Search among films with (100) faces that contain oxygen for a given ionisation energy

Among 11 films with (100) faces that contain oxygen, one with an ionisation energy of 4.34 eV, within 0.20 eV, is to be found. Candidates are calculated one at a time with r2SCAN in the unnamed code.

Known mean nearest-neighbour distance of the candidates, from previous calculations:

| candidate | crystal structure | film | mean nearest-neighbour distance (Å) |
|---|---|---|---|
| SnO2(100) | rutile | 7.2 Å | 2.0192 |
| TiWO5(100) | Pmn2_1 | 9.4 Å | 1.7771 |
| KNa2AsO4(100) | I-42m | 14.3 Å | 1.9612 |
| CaRuO3(100) | Pnma | 5.5 Å | 1.9704 |
| CdSO4(100) | Pmn2_1 | 6.5 Å | 1.6011 |
| HfO2(100) | P4_2/nmc | 8.8 Å | 2.0502 |
| ZrTiO4(100) | Pmn2_1 | 7.8 Å | 1.8528 |
| ThAgPO(100) | P4/nmm | 7.9 Å | 2.4116 |
| Pb3O4(100) | Pbam | 13.6 Å | 2.2189 |
| Sr2ZnCu2S2O2(100) | I4/mmm | 7.9 Å | 2.2319 |
| LaTaSi2O8(100) | I-4m2 | 6.9 Å | 1.7242 |

Among films with (100) faces that contain oxygen, a larger mean nearest-neighbour distance has mostly gone with a lower ionisation energy in earlier results. The choice is guided by this.

1. Pb3O4(100) is calculated first. Its ionisation energy comes out as 6.27 eV.
2. The value lies above the target. A larger mean nearest-neighbour distance is therefore sought, and ThAgPO(100), at 2.4116 Å, gives 3.30 eV.
3. Too low. Next comes Sr2ZnCu2S2O2(100), whose mean nearest-neighbour distance is smaller (2.2319 Å). Result: 4.17 eV.

With this, a crystal matching the target of 4.34 eV is identified. The search ends here.